# A target ionisation energy among films with (100) faces

Which of the 11 films with (100) faces has an ionisation energy of 6.28 eV, within 0.10 eV, is found by calculating candidates in turn with PBE0@PBE in GPAW. Before these calculations, the structures were relaxed with PBEsol. The table gives the band gap of the candidates, taken from earlier calculations.

```
candidate        crystal structure                    film  band gap (eV)
CsCSN(100)                    Pnma                   7.9 Å            5.8
BaSrH2Cl2(100)                   –  9 Å, Sr at the surface            5.9
BaHfTe3(100)                  Pnma                   8.0 Å            2.4
Al2GaP2N(100)                 Imm2                   7.2 Å            2.2
GaPO4(100)                     I-4                   7.4 Å            5.9
Si3GeSn2(100)                I-4m2         4.1 Å, H-capped            2.8
SrCaO4(100)                   I422                   7.3 Å            4.6
ZrHfO4(100)                   Pmmn                   5.4 Å            5.1
NbPO5(100)                  P4/nmm                  16.1 Å            5.2
MgZn2Te2Se(100)               Imm2                   4.3 Å            4.0
Cs3I2Br(100)                  Cmmm                  12.6 Å            5.0
```

Within films with (100) faces, earlier results show that candidates with a larger band gap mostly have a higher ionisation energy. The next candidate is chosen accordingly.

NbPO5(100) is calculated first and gives 9.33 eV.

The value is above the target. The next candidate, BaHfTe3(100), has a smaller band gap of 2.4 eV and yields 6.17 eV.

Since the value is below the target, we move to a larger band gap and take Si3GeSn2(100), whose band gap is 2.8 eV. The result is 5.59 eV.

Si3GeSn2(100) breaks the rule of thumb: its result is further from the target. Other factors than the band gap matter here. The search continues. To raise the result, SrCaO4(100) is taken next, with a larger band gap of 4.6 eV. It gives 5.34 eV.

Contrary to the rule of thumb, SrCaO4(100) lies further from the target. Hence the band gap does not decide alone, and the search goes on. To raise the result, ZrHfO4(100) is taken next, with a larger band gap of 5.1 eV. It gives 6.21 eV.

The tolerance is met, and the search ends with this crystal.